## Pressure needed for a given lattice parameter a of Zr2N2O (I4/mmm)

This search looks for the pressure at which Zr2N2O (I4/mmm) has a lattice parameter a of 3.975 Å, within 0.002 Å. Each run uses PBEsol in VASP. Runs are available only at 0, 1.5, 3 and 4.5 GPa.

Starting at 3 GPa, the calculation gives 3.961 Å.

The last result was too low. The next setting was chosen on the side indicated by a known effect. That effect is that pressure usually shortens the lattice parameters. With 0 GPa, the value is 3.991 Å.

A linear estimate from the last two runs puts the target near 1.6 GPa. The closest setting is 1.5 GPa, which gives 3.976 Å.

No further runs are needed. The tolerance is met.

Below is a table of all runs from this description, listed in order of execution.

```
pressure (GPa),a (Å)
3,3.961
0,3.991
1.5,3.976
```